Search among 10 crystals with the spinel structure that contain oxygen for a bulk modulus of 163.1 GPa within 3.0 GPa, calculating one candidate at a time with PBE in the unnamed code.

The volume per atom of each candidate is known from earlier calculations.

| candidate | volume per atom (Å³) |
|---|---|
| MgGa2O4 | 10.8 |
| Mg2SnO4 | 11.6 |
| In2CdO4 | 14.4 |
| Sc2ZnO4 | 12.2 |
| MgCo2O4 | 9.7 |
| Cd2SnO4 | 14.4 |
| Zn2SnO4 | 12.0 |
| AlCo2O4 | 10.0 |
| Ga2CdO4 | 11.9 |
| AlNi2O4 | 9.7 |

For crystals with the spinel structure that contain oxygen, earlier results link a larger volume per atom mostly to a lower bulk modulus, which guides the next choice.

Start with AlNi2O4. Its bulk modulus is 197.9 GPa. To bring the result down, Ga2CdO4 was tried, having a larger volume per atom of 11.9 Å³. It gives 155.1 GPa. The last two results, joined by a straight line, reach the target at a volume per atom of approximately 11.5 Å³. The next candidate is therefore Mg2SnO4 (11.6 Å³), giving 139.9 GPa. With Mg2SnO4 the result moved away from the target. So volume per atom is not all that counts, and the search continues. To bring the value up, the next candidate needed a smaller volume per atom, so I took AlCo2O4 (10.0 Å³), which gave 194.1 GPa. Linear estimate from the last two results: volume per atom about 10.9 Å³. Closest remaining is MgGa2O4, at 10.8 Å³, giving 162.5 GPa. That meets the target. The search ends with this crystal after five runs.